### Finding the share of Si replaced by Pb that gives Si3N4 (P6_3/m) a target lattice parameter c

I wanted to find the share of Si replaced by Pb at which Si3N4 (P6_3/m) has a lattice parameter c of 2.9518 Å, give or take 0.0040 Å, and used PET-OMat-S in UPET 0.3.1 to get there. Keep in mind that I can only compute at 0, 4.17, 8.33 and 16.67 %.

First I tried 8.33 %. That gives 2.9834 Å. This is above the target, but one run isn't enough to know where to go, so the second run was at 16.67 %, giving 3.0135 Å.

The change moved away from the target, so the next run was at 4.17 %, in the other direction, which gives 2.9541 Å. Since this is within the tolerance, I ended the search here.